Among 13 crystals of space group P-6m2, the aim was a longitudinal speed of sound of 4.14 km/s to within 0.10 km/s. Each candidate was calculated in turn with PBE in CP2K. The table below lists the volume per atom of each candidate from earlier calculations.

```
candidate	volume per atom (Å³)
LuGaIn2O6	13.378
Y2Te2Se	36.106
LaYAl6	21.108
Y4As2Se3	27.976
ZnSiN2	10.427
KSn2AsBr2	32.501
ZrHfN2	11.941
LaScO3	18.975
WN2	9.594
WP2	16.688
PtRu5	14.121
SrScGeH	21.458
Al3Ir	15.461
```

In earlier results for crystals of space group P-6m2, the longitudinal speed of sound was mostly lower when the volume per atom was larger. The candidates were chosen with this in mind. The first candidate was LaScO3, with a longitudinal speed of sound of 6.11 km/s. The value exceeded the target, so we moved to a larger volume per atom and took KSn2AsBr2 (32.501 Å³), which gave 3.17 km/s. The linear estimate pointed to a volume per atom of about 28.038 Å³. Among the remaining candidates, Y4As2Se3 was nearest with 27.976 Å³, and it gave 4.16 km/s. This was the crystal being looked for, and the search ended there.